The task is to find the biaxial strain in the (0001) plane at which TiSe2 (CdI2 type) has a mean nearest-neighbour distance of 2.5266 Å, to within 0.0010 Å. Calculations with LDA, run in CP2K 2026.2, are used for this. Only the settings -1.5, -0.75, 0, +0.75 and +1.5 % can be computed.

The first run, at 0 %, gives 2.5156 Å. Result so far: too low. Physical basis for the next step: stretching a crystal usually moves its atoms apart. Next setting: +0.75 %, giving 2.5206 Å. A linear estimate gives about +1.65 %. The next run uses the nearest available setting, +1.5 %, and yields 2.5260 Å. The result lies within the tolerance of the target value, and the search stops after three runs.

The table below lists all runs described above, in the order in which they were made.

| strain (%) | mean nearest-neighbour distance (Å) |
|---|---|
| 0 | 2.5156 |
| 0.75 | 2.5206 |
| 1.5 | 2.5260 |